Target: a transverse speed of sound of 2.82 km/s, within 0.10 km/s. Candidates: 10 crystals of space group P4/mmm. Each is calculated in turn with PET-MAD-S 1.6 in UPET.

The following table gives the volume per atom of the candidates. These values come from earlier calculations.

```
candidate  volume per atom (Å³)
SrCaAsBr                  29.41
TiMo3                     15.82
Ti2RuMo                   15.21
NaAgF2                    14.05
K2PdF4                    18.09
ScBN2                      9.37
NaAgBr2                   25.07
NaAgCl2                   21.81
CsRbMg2F6                 14.08
Zr2CN                     12.60
```

Earlier results cover crystals of space group P4/mmm. Within this group, the transverse speed of sound is mostly lower when the volume per atom is larger. This trend guides the next choice.

ScBN2 is calculated first. It gives 6.06 km/s. The last result is too high. A crystal with a larger volume per atom is next. This is NaAgCl2, with a volume per atom of 21.81 Å³. It gives 1.85 km/s. The target should lie near a volume per atom of 18.94 Å³, by a straight line through the last two results. K2PdF4 has 18.09 Å³, the nearest value left. The calculation gives 1.99 km/s. The last result is too low. A crystal with a smaller volume per atom is next. This is CsRbMg2F6, with a volume per atom of 14.08 Å³. It gives 3.15 km/s. A straight line through the last two results puts the target at a volume per atom of about 15.22 Å³. Among those left, Ti2RuMo comes nearest, at 15.21 Å³. It gives 2.87 km/s. This is the crystal looked for. The search concludes.